Target: a transverse strain of -0.15 % ± 0.03 % for Fe2Co3Pt3 (P4mm). The setting varied is strain along [100] under uniaxial stress, and each run is a PET-OMat-S calculation in UPET. The available settings are limited to -1, -0.5, +0.5 and +1 %.

Starting at -1 %, the value obtained is 0.37 %. It is known that a crystal that is stretched in one direction usually shrinks across it. As the value at this point was too high, +0.5 % was chosen next and returned -0.16 %. This is within the tolerance of the target, so the search ends here. By interpolation, the value of exactly -0.15 % corresponds to roughly +0.472 %.